## Search over share of V replaced by Ti for a target density in VWN2 (Imm2)

For VWN2 (Imm2), the goal is a density of 11.355 g/cm³ within 0.040 g/cm³, and the share of V replaced by Ti that gives it is sought through PBE calculations in Quantum ESPRESSO. The available settings were limited to 0, 33.3, 66.7 and 100 %.

At 33.3 %, the first run yields 11.270 g/cm³.

The result lies below the target. To find out which way to move, the next run is made at 0 %, which gives 11.473 g/cm³. Since the target of 11.355 g/cm³ falls between the results for 0 % and 33.3 %, and no setting lies between these two, no run can meet the tolerance. Setting 33.3 % gives the closest value, 11.270 g/cm³. Interpolating linearly, the target would be reached at about 19 %.